At what share of Sb replaced by As does the lattice parameter a of AlGaIn2Sb4 (Pmm2) come to 4.41 Å, within 0.02 Å? Calculations with PBE+D3(BJ) in SIESTA 5.4.2 provide the answer. Only a fixed set of settings could be run, namely 0, 25, 62.5, 87.5 and 100 %.

At 100 %, the first calculation yielded 4.18 Å.

At the extreme setting used first, the result came out too low. This left settings on one side only, and the following run, at 62.5 %, gave 4.32 Å.

From a straight line through the previous two runs, I estimated about 38 %. The nearest setting available was 25 %, where the value came out as 4.41 Å.

The result meets the target of 4.41 Å within the tolerance, which ended the search after three runs.